**Searching crystals of four elements for a target maximum zone-centre phonon frequency without LO shift**

The task is to find, among 16 crystals of four elements, one with a maximum zone-centre phonon frequency without LO shift of 354.4 cm⁻¹ within 20.0 cm⁻¹. Candidates are calculated one after another using r2SCAN in the unnamed code.

From previous calculations we already know the volume per atom of each candidate. These values are collected in the following table.

| candidate | structure | volume per atom (Å³) |
|---|---|---|
| Zn2CdHgS4 | R3m | 22.51 |
| AlGaInN3 | P3m1 | 12.40 |
| La2ZnSiO6 | R-3 | 11.25 |
| MgTi2GeO6 | R3 | 10.97 |
| TaVWC2 | R3m | 11.44 |
| Hf2SnPbO6 | Amm2 | 14.31 |
| Al2GaInP4 | P-4m2 | 21.67 |
| AlIn5Sb3As3 | P3m1 | 30.79 |
| Mg2GaAuS4 | I-42m | 21.87 |
| Na2TaNbO6 | R-3 | 11.83 |
| Zr2HfCN2 | P-3m1 | 12.28 |
| Al2In3SbP4 | Cm | 25.20 |
| Sc2Ag2TeSe3 | Fmm2 | 29.05 |
| Sr4TiSnO8 | C2/m | 14.19 |
| Ba3Nb2ZnO9 | P-3m1 | 13.76 |
| Ba2ZrGeO6 | Fm-3m | 13.22 |

Earlier results for crystals of four elements show that those with a larger volume per atom mostly have a lower maximum zone-centre phonon frequency without LO shift, and we use this to guide the choice.

Our first candidate, MgTi2GeO6, gives 736.6 cm⁻¹. Since the value is too high, we try Zn2CdHgS4, whose volume per atom is larger at 22.51 Å³. The result is 333.5 cm⁻¹. From a straight line through the two most recent results, we need a volume per atom of about 21.91 Å³. Mg2GaAuS4, with 21.87 Å³, is the closest of the remaining candidates and gives 358.7 cm⁻¹. That matches the target of 354.4 cm⁻¹ within the tolerance, and the search is complete after three runs.